Tuning the lattice parameter a of TaNbSiC (R3m) by pressure

The aim is the pressure at which TaNbSiC (R3m) has a lattice parameter a of 3.155 Å, within 0.003 Å. Runs with r2SCAN in VASP 6.6.1 are used to find it. The available settings are limited to 0, 2.5, 5 and 10 GPa.

At 0 GPa, the first result is 3.169 Å.

It is known that pressure usually shortens the lattice parameters. The value so far being too high, 2.5 GPa was chosen next and gave 3.156 Å.

This meets the target of 3.155 Å within the tolerance, and the search stops after two runs.